The question is which of 10 crystals of space group R-3m that contain oxygen reaches an elastic constant C13 of 66 GPa, within 2 GPa. Each candidate is calculated in turn, with HSE06 in the unnamed code. The candidates and their mean nearest-neighbour distance, as known from earlier calculations, are as follows.

| candidate | mean nearest-neighbour distance (Å) |
|---|---|
| GaAgO2 | 2.0221 |
| LuSiO | 2.2644 |
| CuScO2 | 1.9033 |
| Ca2AuBrO2 | 2.2806 |
| AlGaAg2O4 | 1.9943 |
| ScAgO2 | 2.0854 |
| AlGaAu2O4 | 1.9931 |
| LaAgO2 | 2.1421 |
| CuBiO2 | 1.9603 |
| PdIrO2 | 2.0049 |

Earlier data on crystals of space group R-3m that contain oxygen: mean nearest-neighbour distance and elastic constant C13 mostly move in opposite directions. So a larger mean nearest-neighbour distance points to a lower elastic constant C13. This guides the selection.

PdIrO2 is calculated first. The elastic constant C13 is 173 GPa.

The result is too high. Next is a crystal with a larger mean nearest-neighbour distance: Ca2AuBrO2, with 2.2806 Å. It gives 34 GPa.

The result is too low. Next is a crystal with a smaller mean nearest-neighbour distance: LaAgO2, with 2.1421 Å. It gives 65 GPa.

This crystal is the one sought. The search ends.